Using PBE in CP2K 2026.2, runs at several settings of pressure are made until the lattice parameter a of CuAu (P4/mmm) lies within 0.003 Å of 2.816 Å. At settings other than 0, 3, 6, 9 and 12 GPa, no runs are possible.

The first run, at 3 GPa, gives 2.855 Å. Next step: 9 GPa, chosen because the value is too high and pressure usually shortens the lattice parameters. This run gives 2.827 Å. Drawing a straight line through the last two results puts the target at about 11.4 GPa, so 12 GPa is run next and gives 2.815 Å. The search therefore ends here, after three runs, with a result close enough to 2.816 Å.